# Matching a prescribed Young's modulus within a set of crystals that contain titanium

Using the unnamed code with r2SCAN, I determine which of 12 crystals that contain titanium has a Young's modulus of 194.3 GPa, to within 10.0 GPa, by calculating one candidate after another.

The table below lists the formation energy of each candidate, taken from earlier calculations.

| candidate | structure | formation energy (eV/atom) |
|---|---|---|
| TiTaRu2 | P4/mmm | -0.611 |
| TiNbRuMo | F-43m | -0.388 |
| Ti6AlNi | Pm-3 | -0.202 |
| Ti2TaW | Heusler | 0.135 |
| TiNb2CN2 | P-6m2 | -1.065 |
| TiNb3C2N2 | P-6m2 | -1.078 |
| TiAl2O5 | Cmcm | -3.296 |
| Hf2TiC2N | P3m1 | -1.390 |
| TiSiC2 | P3m1 | -0.289 |
| TiWN | Pmn2_1 | -0.908 |
| TiGa2Ag | P-6m2 | -0.196 |
| TiSnO4 | I-4m2 | -2.520 |

For crystals that contain titanium, earlier results show the formation energy and the Young's modulus mostly moving in opposite directions: a higher formation energy, a lower Young's modulus. I choose the candidates with this in mind.

My first calculation is for TiNb3C2N2. It gives 338.1 GPa. Too high. The next candidate has a higher formation energy: Ti2TaW (0.135 eV/atom). The result is 87.1 GPa. From a straight line through the previous two points, I expect the target at a formation energy of roughly -0.383 eV/atom. I calculate TiNbRuMo (-0.388 eV/atom), the nearest one left, and obtain 247.1 GPa. Linear estimate from the last two results: the target at a formation energy near -0.215 eV/atom. The closest remaining candidate is Ti6AlNi, with -0.202 eV/atom, and it yields 93.8 GPa. The last value is too low. I continue with TiSiC2, whose formation energy of -0.289 eV/atom is lower, and get 225.9 GPa. Outcome: no crystal found. The window for the formation energy set by the results and the search rule runs from -0.289 eV/atom to -0.202 eV/atom, and I have no untried candidate inside it. Closest result: TiSiC2, 225.9 GPa.